Target: a film height of 10.937 Å for GeSb2Te3Se (single layer), within 0.006 Å. I vary the strain along the line at right angles to a shortest lattice vector under uniaxial stress and calculate with PBE, using VASP. The available settings are 0, +1.2, +2.4 and +3.6 %, and nothing in between.

First run, at 0 %: 11.057 Å. I started at one end of the available settings and the value was too high. Every remaining setting lies on one side. With +2.4 % the value is 10.975 Å. Drawing a straight line through the last two results, I expect the target at about +3.5 %. At +3.6 %, the nearest setting, the result is 10.936 Å. This is within tolerance: 10.936 Å at +3.6 %, after three runs.